**Finding a target formation energy among crystals that contain indium**

Calculations with r2SCAN in VASP, done one candidate at a time, were used to find which of 11 crystals that contain indium has a formation energy of −1.164 eV/atom, within 0.060 eV/atom. The table lists the mean nearest-neighbour distance for each candidate, from previous calculations.

```
candidate	mean nearest-neighbour distance (Å)
GaInSbAs (I-4m2)	2.5950
YScAlInN4 (Pmm2)	2.2051
Sc3InN4 (C2/c)	2.2321
GaInCdO4 (R3m)	2.0419
InBAs2 (R3m)	2.2314
ScAlIn2N4 (R-3m)	2.2109
InAu3Pd (P3m1)	2.7002
In2PTe (Imma)	2.7639
InSnO4 (I-4m2)	2.0625
InCuSeS (Cc)	2.3805
Al3Ga3In2N8 (Pm)	1.9311
```

Previous results for crystals that contain indium say that a larger mean nearest-neighbour distance mostly means a higher formation energy, at least within this group. The search relies on that.

Starting with GaInSbAs, the formation energy comes out as −0.277 eV/atom.

Too high. Moving to a smaller mean nearest-neighbour distance, I ran ScAlIn2N4 (mean nearest-neighbour distance 2.2109 Å) and got −0.784 eV/atom.

Above target, so the next candidate has a smaller mean nearest-neighbour distance: GaInCdO4 at 2.0419 Å. It gives −1.743 eV/atom.

From a straight-line estimate the target should lie at a mean nearest-neighbour distance of about 2.1439 Å. Next is YScAlInN4 (2.2051 Å), giving −1.203 eV/atom.

This crystal meets the target within the tolerance. Total: four runs.